The goal was to identify which of 14 crystals that contain carbon has a minimum direct gap of 3.689 eV to within 0.200 eV. For this purpose, the minimum direct gap was calculated with LDA in GPAW, one candidate after another. The geometries underlying these results were relaxed with PBE in a preceding step.

For all candidates, the mean atomic mass is available in advance and is summarized below.

| candidate | mean atomic mass (u) |
|---|---|
| Si2CO6 (C222) | 18 |
| Sn2CO6 (C222) | 38 |
| HfSi4C5 (P3m1) | 35 |
| VGaC2 (P3m1) | 36 |
| TiC (P6_3mc) | 30 |
| Si2SnCO8 (C2) | 26 |
| Na2CO3 (C2/m) | 18 |
| SiC (P3m1) | 20 |
| Si4GeC5 (P3m1) | 25 |
| Ca2SiCO6 (R32) | 22 |
| CaCN2 (R-3m) | 20 |
| Si2SnC3 (P3m1) | 35 |
| Ti2Si3C5 (P3m1) | 24 |
| CO2 (P6_222) | 15 |

Earlier results for crystals that contain carbon show that those with a higher mean atomic mass mostly have a smaller minimum direct gap, and this trend guided the choice among the candidates.

For the first candidate, Ti2Si3C5, we obtain a minimum direct gap of 1.103 eV. As the value lies below the target, the search continued with CO2, which has a lower mean atomic mass of 15 u and gives 6.119 eV. This is above the target, so we turned to a crystal with a higher mean atomic mass, namely Ca2SiCO6 (22 u), which gives 3.847 eV. With agreement within the tolerance, this crystal is the one sought, found after three runs.